At which pressure does GePBr (P6_3mc) have a lattice parameter c of 11.955 Å? A deviation of up to 0.040 Å is accepted. The search uses r2SCAN+D3(BJ) calculations run in GPAW. Only the settings 0, 1, 2 and 3 GPa are available for runs.

The first run is made at 3 GPa. It gives 11.672 Å.

Status: the value is too low. Known relation: pressure usually shortens the lattice parameters. Next setting: 2 GPa. Result: 11.828 Å.

The last two results define a straight line. It meets the target near 1.2 GPa. The next run is at 1 GPa, the nearest available setting, and gives 12.030 Å.

The search ends without a match. The target, 11.955 Å, falls between the results for 1 GPa and 2 GPa. These two settings are adjacent. Neither lies within the tolerance. The best result is 12.030 Å, obtained with 1 GPa. Interpolating linearly gives about 1.4 GPa.

The following table gives every run described so far. The rows follow the order in which the runs were made.

```
pressure (GPa)   c (Å)
3               11.672
2               11.828
1               12.030
```